The aim of this search is a change in volume per atom of 1.359 % within 0.100 % among 9 point defects in crystals that contain tantalum. The change in volume per atom of each candidate was calculated individually with r2SCAN in the unnamed code. The distance to the site's neighbours of each candidate is known from earlier calculations and is listed below.

```
candidate	crystal structure	defect	mean distance to neighbours (Å)
TaNbO5	P2/m	V-doped, cell of 28 atoms	1.96
TaNbAsP	Imm2	Si-doped, cell of 36 atoms	2.59
TiTaCN	R3m	F-doped, cell of 28 atoms	2.41
Ta5NbN6	Pm	V-doped, cell of 24 atoms	1.96
Ta3N5	Cmcm	Zr-doped, cell of 48 atoms	2.17
TaNb3PN3	Pm	O-doped, cell of 32 atoms	2.36
Ti7TaC4	R3m	Nb-doped, cell of 48 atoms	2.15
TaWN2	Pmm2	O-doped, cell of 24 atoms	2.26
TaAl3	I4/mmm	Hg-doped, cell of 36 atoms	2.86
```

In earlier results for point defects in crystals that contain tantalum, the ones whose distance to the site's neighbours is larger mostly have a change in volume per atom that is larger. This trend, which I apply only within point defects in crystals that contain tantalum, guided the choice.

For the first candidate, Zr-doped Ta3N5, the calculation gives 0.790 %. Because this is too low, I picked O-doped TaWN2 next, with a larger distance to the site's neighbours (2.26 Å). The calculation yields 0.309 %. The result for O-doped TaWN2 moved away from the target, contrary to the rule of thumb, so the distance to the site's neighbours is clearly not the only factor. I continued the search from here. To raise the result, I turned to F-doped TiTaCN, which has a larger distance to the site's neighbours of 2.41 Å. Its result is 1.377 %. That is within the tolerance of the target, and I stopped the search at this crystal.